The question is which of 15 crystals that contain nitrogen has a band gap of 3.82 eV, within 0.20 eV. The band gap is calculated with PBE+D3(BJ) in the unnamed code, one candidate at a time. For each candidate, the volume per atom is known from previous calculations:

\begin{tabular}{lr}
\hline
candidate & volume per atom (Å³) \\
\hline
PH12C6SN3 (R3m) & 9 \\
TaN (WC type) & 11 \\
GaN (wurtzite) & 12 \\
TaN (wurtzite) & 13 \\
Ge3N4 (P6\_3/m) & 13 \\
PN (Pmmm) & 11 \\
ZrN (rock salt) & 12 \\
H18C8N4O5 (C2) & 8 \\
BN (R-3m) & 9 \\
MgPH6NO5 (Pmn2\_1) & 8 \\
BN (Cm) & 9 \\
H3C2N (P2\_1/c) & 10 \\
HgH4C4N2Cl2 (C2/m) & 13 \\
CdH4C4N2Cl2 (C2/m) & 13 \\
AlN (P6\_3/mmc) & 10 \\
\hline
\end{tabular}

For crystals that contain nitrogen, earlier results show a smaller band gap mostly in those with a larger volume per atom. The search follows this.

For ZrN, the first candidate, the result is 0.00 eV.

The result is below the target, so I took MgPH6NO5, with a smaller volume per atom of 8 Å³. It gives 5.09 eV.

Too high. I moved to a larger volume per atom with BN (R-3m) (9 Å³), which gives 3.90 eV.

This is the crystal in question. The search is finished after three runs.